We search 9 crystals of space group R3m for a band gap of 1.75 eV, with a tolerance of 0.09 eV, calculating one candidate at a time with mBJ in VASP. Each crystal structure was first relaxed with PBE, and the calculations were then performed on the relaxed structures.

Each candidate is listed below together with its mean atomic mass, which is known in advance.

```
candidate  mean atomic mass (u)
ZnCdSe2                      84
ZrGe2N4                      42
NaCrSeS                      47
Ge2SiN4                      33
Mg2Zn3O5                     32
Y2ScInN4                     49
MgSiN2                       20
GaInSbAs                     95
HgZnTe2                     130
```

Earlier results for crystals of space group R3m show that those with a higher mean atomic mass mostly have a smaller band gap, and we use this to guide the choice.

1. We start with NaCrSeS. Its band gap is calculated to be 1.86 eV.
2. Too high. A higher mean atomic mass should help, so Y2ScInN4 is next, with a mean atomic mass of 49 u. It gives 1.76 eV.

The target of 1.75 eV is met within the tolerance, so this is the crystal we wanted.